BaMoO3 (cubic perovskite) and biaxial strain in the (110) plane: a step-by-step search for a wanted in-plane stress

Our question is at what biaxial strain in the (110) plane the in-plane stress of BaMoO3 (cubic perovskite) reaches -3.7 GPa, allowing a tolerance of 0.7 GPa. To answer it, we run calculations with PBEsol in GPAW 26.7.0. Only -2, -1, +1 and +2 % are available as settings for the runs, and any answer must be chosen from among them.

At -2 %, the starting point of the search, the result is -7.2 GPa.

With a value that is too low, we can use what physics tells us to pick the next setting. In this case more stretching needs more tensile stress, which points toward +1 %, and that setting gives 3.2 GPa.

From a linear estimate based on the latest two runs, the target should be reached at about -1.0 %. We choose -1 % as the nearest setting and obtain -3.4 GPa.

This is close enough to -3.7 GPa to count as a match, so no further runs are needed. In total we made three runs.